Locating the share of Rh replaced by Au at which ScRh (CsCl type) reached the desired lattice parameter a

Calculations with PBEsol in Quantum ESPRESSO were made to find at which share of Rh replaced by Au the lattice parameter a of ScRh (CsCl type) would come to 4.6428 Å, with a tolerance of 0.0100 Å. Calculations could be performed at 0, 33.3, 66.7 and 100 %, and at these settings alone.

The search began at 100 %, where the value came out at 4.7420 Å.

The first run used the extreme setting at one end of the available range, and its value was already too high. Only settings on one side of it could therefore bring the value down, and the next run used 33.3 %, which gave 4.5811 Å.

The last two runs, joined by a straight line, pointed to about 59 %. The next run was therefore made at 66.7 %, the nearest setting available, and gave 4.6443 Å.

This result met the target of 4.6428 Å within the tolerance, which ended the search after three runs.